The question is which thickness of a film with (11-20) faces gives ZnTe (wurtzite) a minimum direct gap of 2.8 eV, to within 0.1 eV. I answered it with HSE06@PBE calculations in GPAW. The structures were relaxed with PBEsol beforehand. Runs are only available at 4.3, 6.4, 8.6 and 10.7 Å.

At 8.6 Å the result is 3.0 eV. That is too high, and one run doesn't tell which way to go, so I tried 6.4 Å: 3.1 eV. Wrong direction, so next is 10.7 Å on the other side: 2.8 eV. Close enough to 2.8 eV, so that ends the search after three runs.